The target is a density of 4.49 g/cm³, within 0.40 g/cm³, among 16 crystals of space group P6_222. The density is obtained for one candidate at a time from MACE-MPA-0 calculations in MACE.

The known mean atomic masses of the candidates are listed in the table below.

```
candidate  mean atomic mass (u)
CrSi2                     36.06
MoPb2                    170.12
VGa2                      63.46
LuPO4                     44.99
VSi2                      35.70
CaSO4                     22.69
WSi2                      80.00
TiSi2                     34.68
TiO2                      26.62
WSn2                     140.42
LaAl2C                    51.22
MoC2                      39.99
SnS2                      60.94
TaGe2                    108.74
VAs2                      66.93
MoGe2                     80.40
```

In earlier results for crystals of space group P6_222, the mean atomic mass and the density mostly rise together: a higher mean atomic mass goes with a higher density. This is used to select candidates.

1. The first candidate is TaGe2, whose density comes out as 11.15 g/cm³.
2. As the value exceeds the target, the next candidate is chosen with a lower mean atomic mass. This is TiO2 (26.62 u), which yields 2.18 g/cm³.
3. A straight line through the last two results puts the target at a mean atomic mass of about 47.77 u. LuPO4 comes nearest among those left, at 44.99 u. It gives 5.43 g/cm³.
4. A straight line through the last two results puts the target at a mean atomic mass of about 39.68 u. Of the remaining candidates, MoC2 comes nearest (39.99 u), and it gives 7.39 g/cm³.
5. The result for MoC2 moved away from the target, contrary to the rule of thumb, so the mean atomic mass is evidently not the only factor. The search continues. Since the value is too high, a candidate with a lower mean atomic mass follows, namely VSi2 with 35.70 u. The calculation gives 4.70 g/cm³.

The search is complete, since this crystal meets the target, 4.49 g/cm³.